Search over biaxial strain in the (10-10) plane for a chosen band gap of CdS (wurtzite)

Which biaxial strain in the (10-10) plane gives CdS (wurtzite) a band gap of 2.044 eV, within 0.008 eV? Each run is an HSE06@PBE calculation in GPAW. Structures were relaxed beforehand with PBEsol. Runs are limited to -1, 0, +1 and +2 %.

Initial setting 0 % gives 2.126 eV. Above target. To find the direction, a second run at +2 %: 1.963 eV. The last two points put the target near +1.0 % on a straight line. Run at +1 %, the nearest available, gives 2.045 eV. That lies close enough to the target of 2.044 eV, and the search stops here after three runs.